## Determination of the biaxial strain in the (11-20) plane at which LiNbO3 (R-3c) attains a target band gap

The aim is to find the biaxial strain in the (11-20) plane at which the band gap of LiNbO3 (R-3c) equals 2.40 eV to within 0.01 eV. Calculations were performed with PBE in Quantum ESPRESSO. Within this data set, the setting takes the values 0, +0.5, +1 and +1.5 % only.

The search starts at +1 %, with a result of 2.44 eV.
This is above the target. A single run does not show which direction to take, so a second run was made at +1.5 %, giving 2.41 eV.
The result agrees with the target of 2.40 eV within the tolerance, so no further runs were made.